# Screening of crystals of two elements for maximum instantaneous d-shell moment

This memo describes a search among 14 crystals of two elements for one with a maximum instantaneous d-shell moment of 1.53 μB, within 0.05 μB. Candidates are calculated one by one with PBEsol+DMFT in w2dynamics 1.1.5 on the bands of Quantum ESPRESSO 7.5. All crystal structures had been relaxed with r2SCAN before the present calculations were made. The calculations assume a paramagnet at 600 K. The following table summarises the maximum lasting d-shell moment of the candidates, taken from earlier calculations.

```
candidate   structure  max. lasting moment of a d shell (μB)
PdPt             R-3m                                   0.10
Mn2Ga          I4/mmm                                   0.56
MoAs2            C2/m                                   0.02
NiRu           P4/nmm                                   0.16
Ni3Sn      Cu3Au type                                   0.09
TaPd           P4/nmm                                   0.00
TiAl           P4/mmm                                   0.31
V3Rh5            Amm2                                   0.53
Nb3Sb           Pm-3n                                   0.05
CoGe            P2_13                                   0.12
TiPt             Pmma                                   0.22
NiSi        rock salt                                   0.02
Mo2C        CdI2 type                                   0.07
MoS2           rutile                                   0.24
```

For crystals of two elements, earlier results indicate that the maximum instantaneous d-shell moment is mostly larger where the maximum lasting d-shell moment is larger. This trend is used to select the next candidate.

The search begins with TiPt. Its maximum instantaneous d-shell moment is calculated as 1.61 μB. Since the result exceeds the target, the next candidate should have a smaller maximum lasting d-shell moment. This is NiRu (0.16 μB), which gives 1.59 μB. To lower the result, the next crystal has a smaller maximum lasting d-shell moment: CoGe, at 0.12 μB. Its calculation gives 1.36 μB. Outcome: the target of 1.53 μB was not reached. Taken together with the guiding rule, the results so far place the wanted maximum lasting d-shell moment between 0.12 μB and 0.16 μB. No candidate not yet tried has a value in that interval, and the search has accordingly been stopped. The closest value obtained was 1.59 μB, for NiRu.